## Reaching a chosen mean nearest-neighbour distance in Si3Ge5 (Cm) by adjusting biaxial strain in the (001) plane

Calculations with r2SCAN in VASP 6.6.1 are used to determine the biaxial strain in the (001) plane at which the mean nearest-neighbour distance of Si3Ge5 (Cm) comes to 2.407 Å, within a tolerance of 0.001 Å. A run is possible at each of 0, +0.5, +1 and +1.5 %, and these are the only settings we can use.

A first calculation at +0.5 % returns 2.404 Å. The result up to this point is too low. It is known that stretching a crystal usually moves its atoms apart, so the setting has to be shifted accordingly, and with +1 % the calculation gives 2.409 Å. The search ends without a suitable setting. The results for the neighbouring settings +0.5 % and +1 % lie on either side of the target of 2.407 Å, but neither falls within the tolerance. The closer of the two is +1 %, with 2.409 Å, and a straight line between the two results would reach the target at about +0.80 %.